## Tuning the volume per atom of LiSbS2 (P2_1/m) by share of S replaced by Se

We seek the share of S replaced by Se at which LiSbS2 (P2_1/m) has a volume per atom of 23.08 Å³, to within 0.20 Å³. The volume per atom is calculated with PBE using GPAW. Consider only 0, 25, 50, 75 and 100 %, since runs at any other setting are not possible here.

Start with 25 %. The result is 22.71 Å³. The result falls short of the target. With only one run the direction is unknown, so we calculate at 0 % as well and obtain 21.81 Å³. The last step went the wrong way. The next run is therefore at 50 %, on the other side, and gives 23.54 Å³. The target 23.08 Å³ is bracketed by the adjacent settings 25 % and 50 %, but no setting gives a result within the tolerance. Of the two, 25 % is closer, at 22.71 Å³. A linear estimate places the target at about 36 %.